Determination of the pressure at which BP (wurtzite) attains a target lattice parameter c

Calculations with GFN1-xTB in tblite were used to establish the pressure at which BP (wurtzite) attained a lattice parameter c of 5.24 Å, with a tolerance of 0.01 Å. The grid of settings comprised 0, 2.5, 5, 7.5 and 10 GPa only.

At 5 GPa, the initial calculation yielded 5.29 Å. The value obtained so far was too high. Since pressure usually shortens the lattice parameters, the next run used 7.5 GPa, which gave 5.27 Å. A linear estimate from the last two runs placed the target near 11.2 GPa, so the next run was made at 10 GPa, the closest available setting. It gave 5.24 Å. This was within the tolerance, and the search ended.